**Finding a target surface energy among films with (001) faces that contain lanthanum**

This part of the data set asks which of 10 films with (001) faces that contain lanthanum has a surface energy of 0.76 J/m², within 0.04 J/m². The surface energy is calculated for one candidate at a time with r2SCAN in VASP.

The following table collects the mean nearest-neighbour distance of the candidates, as found in earlier calculations.

| candidate | crystal structure | film | mean nearest-neighbour distance (Å) |
|---|---|---|---|
| LaNbO4(001) | I4_1/a | 5.9 Å | 1.944 |
| LaC2(001) | I4/mmm | 9.8 Å | 1.709 |
| LaGa2(001) | Imma | 4.2 Å | 2.769 |
| LaBi(001) | rock salt | 9.8 Å | 3.277 |
| La(001) | fcc | 20.6 Å | 3.647 |
| LaNiSi2(001) | Cmcm | 6.1 Å | 2.521 |
| LaSi(001) | Pnma | 6.0 Å | 2.711 |
| LaLuO3(001) | P2_1/m | 13.3 Å | 2.229 |
| LaAs(001) | rock salt | 12.4 Å | 3.034 |
| La3SiI5(001) | P-1 | 9.1 Å | 3.003 |

Among films with (001) faces that contain lanthanum, earlier results suggest that the surface energy mostly falls as the mean nearest-neighbour distance rises. The search uses this to choose the next candidate.

1. LaLuO3(001) is calculated first, with a result of 1.85 J/m².
2. That is above the target. The next candidate therefore has a larger mean nearest-neighbour distance: La(001), at 3.647 Å, which gives 0.74 J/m².

It matches the target of 0.76 J/m², so the search ends here.